To find which of 9 crystals that contain cadmium has a volume per atom of 12.3 Å³ within 0.9 Å³, we run CHGNet 0.3.0 calculations in the chgnet package, one candidate at a time.

We already know the mean atomic mass of each candidate, collected in the table below.

```json
[
  {"candidate": "CdTe (wurtzite)", "mean atomic mass (u)": 120.00},
  {"candidate": "CdCoO2 (P4/mmm)", "mean atomic mass (u)": 50.84},
  {"candidate": "Be3CdO4 (Pm)", "mean atomic mass (u)": 25.43},
  {"candidate": "MgCdTeS (R3m)", "mean atomic mass (u)": 74.09},
  {"candidate": "HgCdSe2 (P-4m2)", "mean atomic mass (u)": 117.74},
  {"candidate": "CdSnO3 (R32)", "mean atomic mass (u)": 55.82},
  {"candidate": "Mg2ZnCd4HgTe8 (Imm2)", "mean atomic mass (u)": 111.56},
  {"candidate": "MgCdHg3S5 (Imm2)", "mean atomic mass (u)": 89.88},
  {"candidate": "CdPbS2 (P4/mmm)", "mean atomic mass (u)": 95.93}
]
```

Earlier results for crystals that contain cadmium show that those with a higher mean atomic mass mostly have a larger volume per atom, which helps guide the choice here.

Our first calculation, for MgCdHg3S5, yields 26.2 Å³. The last result is too high, which points to a crystal with a lower mean atomic mass. For CdCoO2, with 50.84 u, we get 11.8 Å³. This crystal fits the target of 12.3 Å³, which ends the search.